**Tuning the density of Ag3AsS3 (R3c) by strain along [0001] under uniaxial stress**

Which strain along [0001] under uniaxial stress gives Ag3AsS3 (R3c) a density of 5.709 g/cm³, within 0.005 g/cm³? Runs with PBEsol in VASP 6.6.1 settle it. The search is limited to -3, -1.5, 0, +1.5 and +3 %, as runs at other settings are not possible.

At 0 % the result is 5.737 g/cm³. So far the result is too high. Because stretching a crystal usually lowers its density, the search moves to +3 %, which gives 5.692 g/cm³. The last two results, joined by a straight line, hit the target at about +1.9 %. A run at +1.5 %, the nearest setting, gives 5.712 g/cm³. That result is close enough to 5.709 g/cm³. The search stops after three runs.